For B6O (R-3m), we look for the strain along [0001] under uniaxial stress that gives a volume per atom of 7.090 Å³ within 0.010 Å³. The volume per atom is calculated with MACE-MPA-0, using MACE. Only the following settings can be used in a run: -4.5, -3, -1.5 and 0 %.

The first run, at 0 %, gives 7.241 Å³. The next run uses -1.5 % and gives 7.168 Å³. This choice follows from two facts: the value so far is too high, and stretching a crystal usually gives it more volume. A linear estimate from the last two runs puts the target near -3.1 %. We use the closest available setting, -3 %. It gives 7.095 Å³. The value is close enough to the target of 7.090 Å³, so no further run is needed.